This memo tracks a search: for AlInCu2O4 (P-3m1), what thickness of a film with (10-10) faces brings the minimum direct gap to 0.79 eV within 0.02 eV? Each run uses PBEsol in the unnamed code. The settings available for runs are 5.3, 8, 10.6 and 13.3 Å, and only those.

Our first run is at 8 Å. It comes out at 0.97 eV. Since the result is too high and a single run gives no direction, we add a run at 10.6 Å, which gives 0.87 eV.

Right direction, not enough distance. The next run is further on, at 13.3 Å, and gives 0.79 eV. Close enough to the target of 0.79 eV, so we are done after three runs.